Here the strain along [111] under uniaxial stress is varied until the calculated volume per atom of HgTe (zinc blende) lies within 0.020 Å³ of 35.891 Å³. All runs use r2SCAN in VASP. No runs can be made between the listed settings, which are -1, 0, +1 and +2 %.

A first calculation at 0 % yields 35.581 Å³. The value obtained so far is too low. Because stretching a crystal usually gives it more volume, the search moves to +1 %, which gives 35.733 Å³. Following a straight line through the previous two runs, the target should lie near +2.0 %. The nearest setting that can be used is +2 %, and it yields 35.892 Å³. The run at +2 % gives 35.892 Å³, which meets the target of 35.891 Å³. In total, three runs were needed.